The question is which of 12 oxygen-doped crystals has a change in volume per atom of 0.738 %, within 0.100 %. The change in volume per atom is calculated for one candidate at a time with PBEsol in VASP 6.6.1. Values of the distance to the site's neighbours from earlier calculations are available for all candidates and are collected below.

<table>
<tr><th>candidate</th><th>crystal structure</th><th>defect</th><th>mean distance to neighbours (Å)</th></tr>
<tr><td>AlGa2N3</td><td>P3m1</td><td>O-doped, +4.5% biaxial strain in the (0001) plane, cell of 24 atoms</td><td>2.0515</td></tr>
<tr><td>HfC</td><td>I4/mmm</td><td>O-doped, +1% biaxial strain in the (001) plane, cell of 32 atoms</td><td>2.3631</td></tr>
<tr><td>Cu2NF</td><td>P-4m2</td><td>O-doped, cell of 32 atoms</td><td>1.9127</td></tr>
<tr><td>CuCSN</td><td>P6_3mc</td><td>O-doped, cell of 32 atoms</td><td>1.2112</td></tr>
<tr><td>AlN</td><td>wurtzite</td><td>O-doped, +0.75% biaxial strain in the (0001) plane, cell of 36 atoms</td><td>1.9538</td></tr>
<tr><td>Y2Sc2AlN5</td><td>R3m</td><td>O-doped, cell of 30 atoms</td><td>2.3811</td></tr>
<tr><td>K2BrCl</td><td>R-3m</td><td>O-doped, cell of 28 atoms</td><td>2.9726</td></tr>
<tr><td>WC</td><td>WC type</td><td>O-doped, −1.5% biaxial strain in the (0001) plane, cell of 36 atoms</td><td>2.2059</td></tr>
<tr><td>Ga3InN4</td><td>P3m1</td><td>O-doped, cell of 32 atoms</td><td>2.0989</td></tr>
<tr><td>Zr4C3N</td><td>R-3m</td><td>O-doped, cell of 32 atoms</td><td>2.3748</td></tr>
<tr><td>MnN</td><td>zinc blende</td><td>O-doped, cell of 32 atoms</td><td>1.9486</td></tr>
<tr><td>ZrSiS</td><td>P4/nmm</td><td>O-doped, cell of 24 atoms</td><td>2.5513</td></tr>
</table>

For oxygen-doped crystals, the change in volume per atom is mostly smaller where the distance to the site's neighbours is larger, according to earlier results. This relation informs the selection.

1. Beginning with O-doped Ga3InN4, the calculation yields a change in volume per atom of 0.265 %.
2. Since the value falls short of the target, the next candidate should have a smaller distance to the site's neighbours. The calculation for O-doped Cu2NF, whose distance to the site's neighbours is 1.9127 Å, gives 0.681 %.

This lies within the tolerance, and the crystal is accordingly the one being looked for.